Calculations with HSE06 in VASP are used to find the share of F replaced by H that brings the volume per atom of CaF2 (fluorite) to 13.525 Å³, within 0.020 Å³. Calculations are available only at the following settings: 0, 37.5, 50, 87.5 and 100 %.

Starting at 100 %, the value comes out as 13.312 Å³.

Because the first setting lay at the limit of the range and the value came out too low, only one side is left to search. The run at 50 % gives 13.519 Å³.

The target of 13.525 Å³ is thus met within the tolerance, and the search stops here.